### Looking through crystals that contain tellurium for a crystal with a given band gap

Which of 15 crystals that contain tellurium has a band gap of 2.344 eV, within 0.060 eV? We calculate the band gap one candidate at a time with PBE0@PBE in GPAW. Structural relaxation was done in a separate step with r2SCAN, ahead of these calculations.

The candidates and their mean atomic mass, which is known in advance, are as follows.

| candidate | structure | mean atomic mass (u) |
|---|---|---|
| Zn3Pb3Te5Se | P3m1 | 128 |
| Zn2CdTe2Se | Cm | 96 |
| Bi5Sb3Te12 | Pm | 147 |
| MgZnCd2Hg2Te6 | C2 | 123 |
| Zn3CdTe2S2 | Cmm2 | 78 |
| Zn3HgTe4 | P3m1 | 113 |
| Mg2Cd2Te3Se | Fmm2 | 92 |
| YAgTeS | Pmm2 | 89 |
| MgZnCd2Te4 | Pm | 103 |
| Cd6Te4SeS | P3 | 108 |
| ZnCdTe2 | Pmn2_1 | 108 |
| Zn7HgTe8 | Pm | 105 |
| Mg6WTeO12 | R-3 | 32 |
| Pb3Te2Se | P-3m1 | 159 |
| Sn2TeS3 | C2 | 77 |

Earlier results for crystals that contain tellurium show that those with a higher mean atomic mass mostly have a smaller band gap. We use this to guide the choice.

We start with Mg2Cd2Te3Se, whose band gap comes out as 2.747 eV. With the result above the target, the next choice is MgZnCd2Te4, which has a higher mean atomic mass of 103 u. Its result is 2.461 eV. Too high. We move to Zn7HgTe8, whose mean atomic mass is higher at 105 u, and get 2.358 eV. This is close enough, so the search ends with this crystal after three runs.